**Adjustment of share of Te replaced by S for a prescribed lattice parameter c of Cd4TeSe3 (Cm)**

The share of Te replaced by S at which the lattice parameter c of Cd4TeSe3 (Cm) comes to 7.58 Å, within 0.01 Å, is sought. Calculations were performed with PBE in VASP. No settings other than 0, 33.3, 66.7 and 100 % were considered in the calculations.

At 100 %, the first run yields 7.52 Å. A value that was too low was obtained in the first run, which used one of the two extreme settings. The remaining candidates all lay on one side, and 66.7 % was taken next. The result was 7.58 Å. The deviation from the target is within the tolerance. The search was therefore closed.